**A worked example: screening crystals of space group P3m1 by density of states near the Fermi level**

We have 9 crystals of space group P3m1, and we want to find one with a density of states near the Fermi level of 0.61 states/eV per atom, within 0.01 states/eV per atom. The density of states near the Fermi level is calculated with LAK in VASP, one candidate at a time. These calculations did not relax the structures themselves. The structures had already been relaxed with r2SCAN+D3(BJ). Before we start, it helps to look at the known mean atomic mass of each candidate, listed below.

| candidate | mean atomic mass (u) |
|---|---|
| Hg2SnPbO5 | 90 |
| ZrTaSnSe6 | 96 |
| ReMoTe2Se2 | 116 |
| ReSnSeS3 | 80 |
| TiMoTe2Se2 | 93 |
| TaMoTe2Se2 | 115 |
| ZrHfSnTe6 | 128 |
| NbMoTe2Se2 | 100 |
| Hg2GeSnO5 | 75 |

Let us use what is already known about crystals of space group P3m1. For these crystals, earlier results show that a higher mean atomic mass mostly comes with a higher density of states near the Fermi level, and this helps us decide which candidate to try.

The first candidate is ReSnSeS3. Its density of states near the Fermi level comes out as 0.34 states/eV per atom. Since the value is too low, a crystal with a higher mean atomic mass is chosen next. This is ReMoTe2Se2, with 116 u, and it gives 0.61 states/eV per atom. This lies close enough to 0.61 states/eV per atom, so the search ends with this crystal after two runs.